**The ionisation energy of films that contain zirconium: locating a chosen value**

One at a time, 9 films that contain zirconium are calculated with PBEsol in VASP until one shows an ionisation energy of 5.52 eV, within 0.10 eV. Listed below is the band gap of each candidate, taken from earlier calculations.

| candidate | crystal structure | film | band gap (eV) |
|---|---|---|---|
| ZrO2(001) | P4_2/mnm | 6.5 Å | 3.95 |
| ZrSnS4(110) | – | 8 Å, S at the surface | 0.89 |
| Zr3Hf2O10(001) | – | 8 Å, Hf at the surface | 3.17 |
| ZrHfO4(010) | Pmmn | 5.4 Å | 2.52 |
| ZrSiC2(11-20) | R3m | 9.9 Å | 0.78 |
| BaSrZr2O6(100) | I-42m | 5.8 Å | 3.73 |
| MgZrSb2(11-20) | R-3m | 4.0 Å | 0.88 |
| ZrZnO3(11-20) | R3c | 7.9 Å | 3.20 |
| ZrCoBi(110) | half-Heusler | 4.3 Å | 0.16 |

Since earlier results for films that contain zirconium show a larger band gap mostly going with a higher ionisation energy, the candidates are chosen accordingly.

Calculated first, ZrSiC2(11-20) gives 3.66 eV. Since the result is too low, the next candidate has a larger band gap. This is BaSrZr2O6(100), at 3.73 eV, and it gives 5.09 eV. With the result below the target, ZrO2(001) is chosen for its larger band gap of 3.95 eV. It gives 6.50 eV. Taken together, the results so far and the rule guiding the search place the sought crystal at a band gap between 3.73 eV and 3.95 eV. None of the candidates not yet computed falls in that range, so the search closes after three runs without a match. The nearest value came from BaSrZr2O6(100), at 5.09 eV.